We ask at which pressure the density of ZrHf2N2 (R3m) reaches 12.0 g/cm³, within 0.1 g/cm³. We answer this with PBEsol calculations in ABINIT. Calculations are available only at 0, 2.5, 5 and 10 GPa.

The first run, at 0 GPa, gives 11.5 g/cm³.

The result to date is too low. The next step follows from the fact that pressure raises the density. Setting 2.5 GPa gives 11.6 g/cm³.

A linear estimate places the target near 12.5 GPa. The closest available setting is 10 GPa. The run gives 12.0 g/cm³.

It matches 12.0 g/cm³ within the tolerance. The search ends after three runs.